Among 11 crystals of three elements, we searched for one with an effective electron mass of 0.334 mₑ to within 0.030 mₑ. Each candidate was calculated in turn with PBE+D3 as implemented in Quantum ESPRESSO 7.5. All structures were first relaxed with PBEsol, a method other than the one used here. The following table reports, for each candidate, the band gap obtained in earlier calculations.

```
candidate	structure	band gap (eV)
KNa2Cl3	Immm	5.0
Si2SnC3	Cmc2_1	2.5
Mg2SnO4	spinel	2.1
LiPF6	R-3	8.0
Ga2AsP	P-4m2	1.1
Li5AsO	F-43m	0.5
Al2AsP	R3m	1.4
LiAsF6	R-3	5.3
Zn6Te5Se	Cm	1.2
AlInO3	R3m	2.3
Cd5SeS4	R3m	0.7
```

Among crystals of three elements, a larger band gap mostly goes with a larger effective electron mass, according to earlier results. We use this to guide the search.

For the first candidate, Zn6Te5Se, the effective electron mass came out as 0.097 mₑ.

The last result fell short of the target. We therefore moved to a larger band gap and calculated AlInO3 (2.3 eV), obtaining 0.270 mₑ.

From the last two results, a linear estimate puts the target at a band gap of roughly 2.7 eV. Among those left, Si2SnC3 is nearest with 2.5 eV. It yielded 0.340 mₑ.

It is therefore the crystal that was looked for. The search required three runs.